**Among crystals of the CsCl type, one with the right bulk modulus**

The goal is a crystal with a bulk modulus of 67.9 GPa, within 8.0 GPa, from a pool of 14 crystals of the CsCl type. Calculations with revPBE, run in SIESTA 5.4.2, check the candidates one by one.

Earlier calculations supply one number per candidate, the volume per atom:

| candidate | volume per atom (Å³) |
|---|---|
| AlNi | 12.32 |
| NbV | 16.20 |
| TaNb | 18.47 |
| MoSb | 18.98 |
| HfRu | 17.38 |
| LaHg | 29.81 |
| BaSr | 55.93 |
| AlRu | 13.69 |
| RuSi | 12.84 |
| WMo | 16.15 |
| LiHg | 17.91 |
| YZn | 23.15 |
| TiRu | 14.89 |
| FeMo | 13.98 |

The search is guided by earlier results for crystals of the CsCl type, in which a larger volume per atom usually came with a lower bulk modulus.

The first candidate is AlRu, with a bulk modulus of 196.4 GPa. The result is too high. Aiming lower, we pick a candidate with a larger volume per atom, namely LaHg with 29.81 Å³, and obtain 53.3 GPa. A straight-line estimate from the last two runs calls for a volume per atom of around 28.17 Å³. Next comes YZn, the nearest remaining candidate at 23.15 Å³, which gives 66.0 GPa. This crystal meets the target, and the search stops here.